# Locating the share of Zn replaced by Cu at which CaZn5 (P6/mmm) attains a prescribed density

Calculations with r2SCAN in VASP are used to determine the share of Zn replaced by Cu at which CaZn5 (P6/mmm) attains a density of 6.7 g/cm³, to within 0.1 g/cm³. Only the settings 0, 40, 60, 80 and 100 % are open to calculation, which means that the value in question has to be located within this fixed set.

Starting at 0 %, one obtains 5.9 g/cm³.
Since the first run used a boundary setting and fell short of the target, there was no choice about the direction in which to proceed. The following run, with 40 %, gave 6.2 g/cm³.
The change was in the right direction but fell short, and a run at 60 %, further along, gives 6.4 g/cm³.
The direction was right but the step too small, so the next run is made further on, at 100 %, and gives 6.7 g/cm³.
The value is within the tolerance, so the search stops at this point.